Target uniaxial stress of GeS2 (I-42d): determination of the strain along [001] under uniaxial stress

The strain along [001] under uniaxial stress is sought at which GeS2 (I-42d) has a uniaxial stress of -0.53 GPa within 0.05 GPa. Each run is an r2SCAN calculation in the unnamed plane-wave code. The choice of setting is restricted to -3, -1.5, +1.5 and +3 %.

A first run at +3 % yields 0.53 GPa. The value so far is too high. Since more stretching needs more tensile stress, the next setting is +1.5 %, which gives 0.26 GPa. By a straight line through the last two results, the target lies at about -2.9 %. Run at the nearest setting, -3 %: -0.54 GPa. The result is within the tolerance, so the search stops here, after three runs.